Which pressure brings the lattice parameter a of NbWO4 (Cmmm) to 6.976 Å, give or take 0.002 Å? Runs with PBE in GPAW 26.7.0 settle it. The available runs cover 0, 2, 4 and 6 GPa and nothing in between.

Starting from 0 GPa, the calculation gives 7.021 Å. The value so far is too high. Since pressure usually shortens the lattice parameters, the next setting to try is 4 GPa, which gives 6.991 Å. A linear estimate based on the last two runs lands at about 6.0 GPa, so the next run uses 6 GPa, the nearest available setting. It gives 6.976 Å. With the target reached within the tolerance, no further runs are needed. In total the search took three runs.